At which pressure does the band gap of KTi2BiO6 (Fm-3m) reach 2.996 eV, within 0.008 eV? This question is answered by calculations with HSE06+D3(BJ)-ATM in the unnamed code. Structural relaxation was carried out beforehand, with r2SCAN. The setup permits calculations at 0, 2, 4, 6 and 8 GPa, and no other values can be chosen.

We begin at 8 GPa and obtain 3.018 eV. An initial value above the target, obtained at the limit of the range, left settings on only one side to try. Next was 4 GPa: 2.939 eV. A straight line through the last two runs reaches the target at about 6.9 GPa. The nearest available setting is 6 GPa, which gives 2.979 eV. The search ends without a setting that meets the tolerance. Between the neighbouring settings 6 GPa and 8 GPa the result passes the target of 2.996 eV, yet both results lie outside the tolerance. The best available is 6 GPa, which gives 2.979 eV, and a straight-line estimate puts the target at about 6.9 GPa.